The question is at which biaxial strain in the (010) plane the density of Ni2SiGe (Pmc2_1) equals 7.238 g/cm³, to within 0.007 g/cm³. It is answered by PBEsol calculations carried out in SIESTA. Runs are available only at the following settings: -1, -0.5, 0, +0.5 and +1 %.

Starting at 0 %, the result is 7.254 g/cm³. As stretching a crystal usually lowers its density, a value that is too high indicates on which side to continue. The next run uses +1 % and yields 7.183 g/cm³. The target is bracketed by 0 % and +1 %. Run at +0.5 %, in between: 7.219 g/cm³. Between 0 % and +0.5 %, two neighbouring settings, the computed value passes through the target of 7.238 g/cm³. Neither run lies within the tolerance, however. The nearest value, 7.254 g/cm³, belongs to 0 %. A linear fit through both results reaches the target at about +0.23 %.